At which pressure does the mean nearest-neighbour distance of La2TiFeS6 (Fm-3m) reach 2.451 Å, within 0.002 Å? This is determined here through r2SCAN calculations in the unnamed code. Only the settings 0, 1.5, 3, 4.5 and 6 GPa are accessible to the calculations.

The search begins at 0 GPa, which gives 2.464 Å.

At this stage the result is too high. It is known that pressure usually brings the atoms closer together. The search therefore moves to 3 GPa, where the value is 2.439 Å.

From the last two runs, a linear estimate puts the target at approximately 1.6 GPa. The nearest setting that can be used is 1.5 GPa, which gives 2.451 Å.

At 1.5 GPa, the result of 2.451 Å lies within the tolerance, and the search ends after three runs.